## Biaxial strain in the (001) plane as a control parameter for the volume per atom of SiGe (zinc blende)

For SiGe (zinc blende), the biaxial strain in the (001) plane is sought at which the volume per atom comes to 20.657 Å³, with a tolerance of 0.030 Å³. Each run is an LDA calculation in the unnamed plane-wave code. Calculations are available only at -1, -0.5, 0, +0.5 and +1 %.

The initial run is made at 0 % and gives 20.767 Å³. So far the value is too high. It is known that stretching a crystal usually gives it more volume. The next run accordingly used -0.5 % and obtained 20.639 Å³. The value falls within the tolerance, which ends the search after two runs.